Screening of crystals of space group I4/mmm by maximum zone-centre phonon frequency without LO shift

Among 13 crystals of space group I4/mmm, the aim is to find one whose maximum zone-centre phonon frequency without LO shift equals 248.65 cm⁻¹ to within 20.00 cm⁻¹. Candidates are calculated one after another with MACE-MPA-0 in MACE 0.3.16.

The following table gives the known mean atomic mass of every candidate.

```
candidate  mean atomic mass (u)
TaPt2                     190.4
Co3Pd2                     77.9
YAgPt2O4                   81.4
NbNi2Si2                   53.3
MoC2                       40.0
Ni2Pt                     104.2
Co4PdSi10                  41.5
Mg2CrO4                    23.5
La2CoO4                    57.2
Ag2HgO2                    89.7
Ta8Pd                     172.7
Zr4NbN5                    52.8
V7Ru                       57.2
```

Among crystals of space group I4/mmm, a higher mean atomic mass mostly goes with a smaller value of maximum zone-centre phonon frequency without LO shift, according to earlier results. The search makes use of this.

The calculation for La2CoO4, taken first, yields 542.39 cm⁻¹.

The result lies above the target. The search therefore moves to Ni2Pt, whose mean atomic mass is higher at 104.2 u, and obtains 239.59 cm⁻¹.

This is the crystal that was looked for, and the search ends.